Suppose we need the uniaxial stress of W2Si3C5 (R3m) to be -4.4 GPa, to within 0.8 GPa. At which strain along [0001] under uniaxial stress does that happen? Calculations with PET-OMAD-S in UPET can tell us. Before you choose, check which settings are available. The calculations exist only for -2, -1, +1 and +2 %.

As a first run, we take +1 %. This gives 4.1 GPa. So far the value is too high. Since more stretching needs more tensile stress, the next setting should lie on the side this points to, so we try -1 %. It gives -4.2 GPa. Here the result matches the target of -4.4 GPa within the tolerance, and the search ends.